Dependence of the band gap of MgZn4O5 (I-4) on thickness of a film with (100) faces

Calculations with PBEsol in the unnamed code are used to identify the thickness of a film with (100) faces that brings the band gap of MgZn4O5 (I-4) to 1.49 eV, within 0.02 eV. The set of permitted settings comprises 3.6, 7.2, 10.8 and 14.4 Å and nothing beyond these.

The first run, at 10.8 Å, gives 1.14 eV.

This value is too low, and a single run does not indicate in which direction to proceed. A second run is therefore made at 14.4 Å, giving 1.11 eV.

The value moved away from the target. The direction is therefore reversed, and a run at 3.6 Å produces 1.48 eV.

With this result the target of 1.49 eV is met within the tolerance, and the search is complete.